We search 13 crystals that contain iron for one with a net spin moment per atom of 1.656 μB, allowing 0.050 μB either way. Each candidate is calculated on its own, with PBEsol in GPAW 26.7.0. A different method, PBE, was used earlier to relax the crystal structures.

Here is the density of states near the Fermi level for each candidate, as found in earlier calculations:

| candidate | structure | DOS within 0.2 eV of the Fermi level (states/eV per atom) |
|---|---|---|
| Mn2FeCo | P4mm | 1.00 |
| AlFeNiRu | F-43m | 0.83 |
| RbScFeN2 | P-4m2 | 0.67 |
| Fe5CoRh4 | P4/m | 0.98 |
| FeSi | rock salt | 1.47 |
| MnFePt6 | P4/mmm | 0.84 |
| FeB | Pnma | 0.80 |
| InFeO3 | P6_3/mmc | 0.53 |
| FePd | NiAs type | 0.84 |
| Mn3FeP4 | Pm | 0.65 |
| MnFeNiPt | Pmmm | 1.13 |
| Fe5NiGeSn | Amm2 | 0.70 |
| Fe3CoNi2 | P4/mmm | 0.89 |

Earlier results for crystals that contain iron show that those with a higher density of states near the Fermi level mostly have a larger net spin moment per atom. We use this to guide our choice.

We start with MnFePt6. Its net spin moment per atom comes out as 1.085 μB.

Since the result is too low, the next candidate should have a higher density of states near the Fermi level. We take MnFeNiPt (1.13 states/eV per atom) and get 1.771 μB.

With a straight line through the last two results, the target should be at a density of states near the Fermi level of about 1.08 states/eV per atom. Nearest to that among the rest is Mn2FeCo, at 1.00 states/eV per atom, which gives 1.687 μB.

This crystal matches the target of 1.656 μB, so we are done after three runs.